**Screening of crystals of three elements for a specified volume per atom**

Which of 11 crystals of three elements has a volume per atom of 13.7 Å³, within 0.8 Å³? Candidates are calculated one by one, using LDA in CP2K. Each candidate's mean atomic mass is known in advance, as shown here.

| candidate | structure | mean atomic mass (u) |
|---|---|---|
| Rb2HgF4 | I4/mmm | 63.93 |
| CsMgBr3 | P6_3/mmc | 79.39 |
| AlBSb2 | R3m | 70.33 |
| MgCdTe2 | R-3m | 97.98 |
| Al5CuAg4 | P-6m2 | 62.99 |
| Cr3AlB4 | Pmmm | 28.28 |
| ZnCdSe2 | Pmc2_1 | 83.93 |
| AgSbI4 | P3m1 | 122.87 |
| SnPbAs2 | R3m | 118.94 |
| Ca3MgO4 | P4/mmm | 26.07 |
| Ca2Ni2O5 | P4/mmm | 30.84 |

Earlier results for crystals of three elements show that those with a higher mean atomic mass mostly have a larger volume per atom. This guides the choice of candidates.

First candidate: ZnCdSe2, giving a volume per atom of 24.5 Å³.

Since the value is too high, the search moves to a lower mean atomic mass and takes Cr3AlB4 (28.28 u), which yields 8.3 Å³.

Next comes Al5CuAg4, chosen for its higher mean atomic mass of 62.99 u because the last result was too low, and it yields 15.3 Å³.

Being too high, this points towards a lower mean atomic mass. The candidate Ca2Ni2O5, with a mean atomic mass of 30.84 u, gives 10.6 Å³.

Search closed after four runs. On the results to date and the rule used to guide the search, the required crystal should have a mean atomic mass between 30.84 u and 62.99 u. None of the candidates not yet tried falls within that range. The nearest result was that of Al5CuAg4, at 15.3 Å³.